The task was to determine at which pressure In2Se3 (R3m) has a mean nearest-neighbour distance of 2.6149 Å to within 0.0008 Å. I answered it with rev-vdW-DF2 runs in VASP. My runs are restricted to a fixed set of settings, namely 0, 0.5, 1 and 1.5 GPa.

At 0 GPa, the first result was 2.6206 Å. The last value was too high. Because pressure usually brings the atoms closer together, I chose 1 GPa for the next run, and it gave 2.6102 Å.

From a straight line through the last two runs I expected the target near 0.55 GPa. The run at 0.5 GPa, the nearest setting, gave 2.6151 Å. At 0.5 GPa I obtained 2.6151 Å, which meets the target. In total I needed three runs.